### Which pressure gives TaVSe5 (I4mm) the right lattice parameter a

Here we're looking for the pressure that gives TaVSe5 (I4mm) a lattice parameter a of 6.653 Å, within 0.001 Å. The calculations are done with PBE in the unnamed code. The runs are limited to 0, 0.5, 1 and 2 GPa, with nothing in between.

The first run, at 0 GPa, gives 6.662 Å. The value so far is too high, and we know that pressure usually shortens the lattice parameters. That points us to 1 GPa, which gives 6.646 Å. From a straight line through the last two runs, the target should be around 0.56 GPa. We run at 0.5 GPa, the nearest available setting, and get 6.653 Å. This result meets the target within the tolerance, and with three runs made, we're finished.